Among 11 crystals that contain gold, the one sought has a density of 5.54 g/cm³, allowing 0.30 g/cm³. Its density is obtained candidate by candidate with PET-MAD-S 1.6 in UPET. Each candidate's mean atomic mass, known beforehand, is given in the following table.

```json
[
  {"candidate": "AuPd", "structure": "R-3m", "mean atomic mass (u)": 151.7},
  {"candidate": "Li12Au4SO11", "structure": "Amm2", "mean atomic mass (u)": 38.5},
  {"candidate": "Al2Au", "structure": "antifluorite", "mean atomic mass (u)": 83.6},
  {"candidate": "La3AgAu3Sn4", "structure": "Cm", "mean atomic mass (u)": 144.6},
  {"candidate": "BeAuSb", "structure": "P6_3mc", "mean atomic mass (u)": 109.2},
  {"candidate": "KAu3S2", "structure": "C2/m", "mean atomic mass (u)": 115.7},
  {"candidate": "Cs2Au2I5Br", "structure": "Fmm2", "mean atomic mass (u)": 137.4},
  {"candidate": "K4AgAuSbAs", "structure": "Cm", "mean atomic mass (u)": 82.2},
  {"candidate": "InAu3Bi4", "structure": "P-3m1", "mean atomic mass (u)": 192.7},
  {"candidate": "InCuAu2", "structure": "Heusler", "mean atomic mass (u)": 143.1},
  {"candidate": "AgAuF4", "structure": "I4/mcm", "mean atomic mass (u)": 63.5}
]
```

Within crystals that contain gold, earlier results link a higher mean atomic mass to a higher density in most cases, which guides the choice of candidates. The search opens with KAu3S2, whose density comes out as 7.20 g/cm³. Since the result exceeds the target, Al2Au follows, its mean atomic mass being lower at 83.6 u. The result is 7.61 g/cm³. With Al2Au, the result moves the wrong way, which shows that mean atomic mass alone does not decide the outcome. Since the result exceeds the target, AgAuF4 follows, its mean atomic mass being lower at 63.5 u. The result is 7.12 g/cm³. With the result too high, Li12Au4SO11 is chosen for its lower mean atomic mass of 38.5 u. It returns 5.72 g/cm³. The search ends here, since this crystal meets the target of 5.54 g/cm³.